Finding a crystal with a chosen formation energy among crystals that contain boron

We search 12 crystals that contain boron for a formation energy of -0.3762 eV/atom, within 0.0400 eV/atom. Each candidate needs its own calculation. These use PET-OMat-S+D3(BJ) in UPET. The volume per atom of each candidate was calculated earlier. The next table gives these values.

| candidate | structure | volume per atom (Å³) |
|---|---|---|
| Al2BAsP2 | I-4m2 | 17.803 |
| V3B3N8 | Pm | 9.600 |
| Al4B3P7 | Cm | 16.058 |
| InBSbP | P3m1 | 21.555 |
| InB5P3N3 | Amm2 | 13.255 |
| InB7N8 | Cmm2 | 9.564 |
| AlB3P2N2 | Imm2 | 13.801 |
| B6As | R-3m | 9.085 |
| B4PN3 | Imm2 | 10.613 |
| BP | R-3m | 11.459 |
| AlB5P3N3 | Amm2 | 12.544 |
| AlGa2BN4 | Pm | 9.718 |

We know something about crystals that contain boron from earlier results. Their volume per atom and formation energy mostly rise together. So a candidate with a larger volume per atom likely has a higher formation energy.

We start with AlB3P2N2. The result is -0.2348 eV/atom.

The last result is too high. We therefore try BP, whose volume per atom of 11.459 Å³ is smaller. This gives -0.3718 eV/atom.

The result is close enough to the target. This crystal is the answer.